**Locating a crystal with a chosen band gap among crystals of space group R3**

Using r2SCAN in VASP, we went through 11 crystals of space group R3 one candidate at a time, looking for one with a band gap of 1.59 eV, within 0.10 eV. Structural relaxation was carried out separately, with PBE, ahead of these calculations.

Below, the candidates are listed together with their known mean atomic mass.

```
candidate	mean atomic mass (u)
TaV2MoO6	47.48
Ti2AlCuO6	28.23
HfAg2WS6	77.04
KLiTaNbO6	41.59
ScIn3O6	48.54
TiIn3O6	48.83
Ru4SiGe3	81.28
Co3PtSi3Ge	66.10
Ti2AgSbO6	42.14
KNaNb2O6	34.39
ZrFe2PbO6	50.61
```

For crystals of space group R3, earlier results indicate that the band gap is mostly smaller where the mean atomic mass is higher. We rely on this when choosing candidates.

1. Calculating Ti2AgSbO6 first, we find a band gap of 2.52 eV.
2. To bring the result down, we pick a crystal with a higher mean atomic mass, namely ZrFe2PbO6 (50.61 u), and obtain 1.54 eV.

That result lies within the tolerance, which makes this crystal the one sought. The search took two runs in total.